We search 16 crystals that contain carbon for a density of 7.934 g/cm³, within 0.400 g/cm³, with one MACE-MPA-0 calculation in MACE per candidate.

For all candidates, the mean atomic mass is known beforehand and listed below.

| candidate | structure | mean atomic mass (u) |
|---|---|---|
| Ta3AlC4 | C2/m | 77 |
| HfSiC2 | P3m1 | 58 |
| RuWCN | P6_3mc | 78 |
| TaW2CN2 | Amm2 | 98 |
| Si9SnC2 | P3 | 33 |
| Al8C3N4 | R-3m | 21 |
| Nb4WC5 | R-3m | 62 |
| Sc2Ni3Ru3C2 | P-4m2 | 59 |
| Al2CS | P-4m2 | 25 |
| Mn2FeSnC | P4/mmm | 59 |
| CaMgSiCO6 | R3 | 20 |
| ZnCS3 | R-3c | 35 |
| CaZrB4C4 | P4/m | 22 |
| In2CO3 | P6_3/mcm | 48 |
| ZrTaC2 | P2/m | 74 |
| TiTa2NbV2C4 | Pm | 65 |

Previous results for crystals that contain carbon link a higher mean atomic mass mostly to a higher density, and the choice is based on this.

Ta3AlC4 comes first and gives 11.726 g/cm³. Being too high, the result calls for a lower mean atomic mass. HfSiC2, with 58 u, gives 7.249 g/cm³. Linearly, the last two results point to a mean atomic mass of about 61 u. Among the remaining candidates, Nb4WC5 (62 u) is closest. It gives 9.118 g/cm³. This is too high, so a crystal with a lower mean atomic mass follows: Sc2Ni3Ru3C2 (59 u), which gives 7.810 g/cm³. The search therefore ends here, with this crystal as the one sought.